Using WC in GPAW 26.7.0, the thickness of a film with (10-10) faces was adjusted from run to run to bring the electron affinity of ZnS (wurtzite) to 3.94 eV, within 0.01 eV. Geometry relaxation was done separately with PBE, and the resulting structures were used as they stood. The available settings are limited to 6.7, 10, 13.3 and 16.7 Å.

The first run, at 13.3 Å, gives 4.01 eV. Too high so far. To establish the direction, a second point is taken at 6.7 Å, which yields 3.82 eV. Since the results at 6.7 Å and 13.3 Å bracket the target, the next run is at 10 Å, which gives 3.94 eV. This meets the target within the tolerance, and the search finished after three runs.